Calculations with PW91 in SIESTA 5.4.2 were used to determine at which strain along [010] under uniaxial stress the band gap of Ga2InN3 (Cm) came to 0.45 eV, within 0.01 eV. Only the settings -3, -2, -1 and 0 % were available for the runs.

A first run was made at -1 % and gave 0.48 eV.

The value was too high. Since one run alone did not show which way to go, a second run followed at -2 %, giving 0.45 eV.

This met the target within the tolerance, which concluded the search.